The density of ScGaIn2N4 (Cmmm) should reach 7.20 g/cm³, within 0.01 g/cm³. The biaxial strain in the (001) plane needed for this is found from CHGNet 0.3.0+D3(BJ) calculations in the chgnet package. Calculations are available only at the following settings: -1.2, 0, +1.2 and +2.4 %.

A first run is made at +2.4 %. It gives 6.99 g/cm³. The result is too low, and because stretching a crystal usually lowers its density, the next setting is +1.2 %. It yields 7.07 g/cm³.

A straight line through the last two runs reaches the target at about -0.7 %. The nearest available setting, -1.2 %, gives 7.20 g/cm³. This meets the target of 7.20 g/cm³: -1.2 % gives 7.20 g/cm³, after three runs.